Workflow record: band gap of WS2 (P6_3/mmc) controlled by biaxial strain in the (0001) plane

This search looked for the biaxial strain in the (0001) plane that brought the band gap of WS2 (P6_3/mmc) to 0.925 eV, with a tolerance of 0.009 eV, using PBE+D3(BJ) in the unnamed plane-wave code. The workflow allowed runs at -2.4, -1.2, 0, +1.2 and +2.4 % and at no other settings.

Starting at 0 %, the calculated value was 0.883 eV.
The result was too low. With only one point, the direction was unknown, so +1.2 % was tried next, and it gave 0.872 eV.
The step had moved the value the wrong way. A run on the other side, at -1.2 %, gave 0.901 eV.
The last two runs, joined by a straight line, pointed to about -3.2 %. At -2.4 %, the closest available setting, the result was 0.927 eV.
The result lay close enough to the target of 0.925 eV, so the search stopped here.